# Locating the pressure that yields the required minimum direct gap in Sr2ZrPbO6 (P4/mmm)

This entry records a search for the pressure that brings the minimum direct gap of Sr2ZrPbO6 (P4/mmm) to 1.315 eV, with a tolerance of 0.020 eV. Each run uses revPBE in SIESTA 5.4.2. Before these calculations, the structures had been relaxed using PBEsol. Runs can be carried out at 0, 1.5, 3 and 4.5 GPa, and nowhere in between.

The initial calculation, at 0 GPa, returns 1.195 eV. With the first result too low at an end of the range, only one side of the settings was left to try. Setting 3 GPa came next and yielded 1.369 eV. On a linear estimate from the two latest runs, the target lies near 2.1 GPa. The nearest setting is 1.5 GPa, giving 1.282 eV. Neither 1.5 GPa nor 3 GPa gives a result within the tolerance, although the target, 1.315 eV, lies between them. The closer of the pair is 1.5 GPa, at 1.282 eV. Interpolating linearly between them gives an estimate of about 2.1 GPa.